I looked for the biaxial strain in the (001) plane at which the birefringence of TiO2 (I4_1/amd) hits -0.131 (tolerance 0.003), using PBEsol in VASP. Runs are only available at -3, -1.5, 0, +1.5 and +3 %.

At 0 % the result is -0.113.

Too high. With one point the direction is unclear, so a second run at +1.5 % gives -0.099.

The last two runs, joined by a straight line, put the target near -1.9 %. The closest available, -1.5 %, gives -0.125.

That moved the right way but too little. At -3 % I get -0.132.

This is within the tolerance, and the search is done.

Interpolated, the exact value -0.131 falls at about -2.79 %.